Here we have 11 crystals of space group C2/m, and we look for one with a longitudinal speed of sound of 3.777 km/s, within 0.200 km/s. The longitudinal speed of sound is calculated for one candidate at a time with MACE-MPA-0 in MACE.

From earlier calculations we already know the volume per atom of each candidate. Here they are:

```
candidate   volume per atom (Å³)
Al4GeO8                    10.21
LaTaPb2O6                  15.84
Hf3WO8                     12.69
K2TlBi3S6                  27.98
Hf4Al6AgAu                 17.62
NiAg2Hg                    17.11
Ba2RuSnO6                  14.57
Zr4VCr2N7                  10.87
RuSnPb2O6                  13.40
Ta5Cr2WN8                  10.24
Li3V2SbO6                  10.66
```

Earlier results for crystals of space group C2/m show that those with a larger volume per atom mostly have a lower longitudinal speed of sound. We use this to guide our choice.

First we calculate Li3V2SbO6 and get a longitudinal speed of sound of 5.718 km/s. That is too high, so next we try a crystal with a larger volume per atom: NiAg2Hg, whose volume per atom is 17.11 Å³. It gives 3.118 km/s. The linear estimate from the last two results is a volume per atom of about 15.48 Å³. Among those left, LaTaPb2O6 is nearest at 15.84 Å³, and its result is 4.198 km/s. This search ends without finding the crystal we wanted. According to the results so far and the rule we used to choose candidates, its volume per atom should lie between 15.84 Å³ and 17.11 Å³. None of the untried candidates has a volume per atom in that range. Over all three runs, the closest result was the one for LaTaPb2O6, at 4.198 km/s.